Using MACE-MPA-0 in MACE, we look for the share of Te replaced by S that brings the mean nearest-neighbour distance of ZrSnTe4 (single layer) to 2.6937 Å, within 0.0200 Å. Only the settings 0, 25, 50, 75 and 100 % are available for runs.

At 100 %, the first value obtained is 2.5872 Å. The first setting tried sits at the edge of the range, and the result was too low. Only settings on one side are left to try. 75 % comes next and yields 2.6090 Å. The direction was right but the step too short. A run further on, at 50 %, gives 2.7028 Å. The result lies within the tolerance, which ends the search after three runs.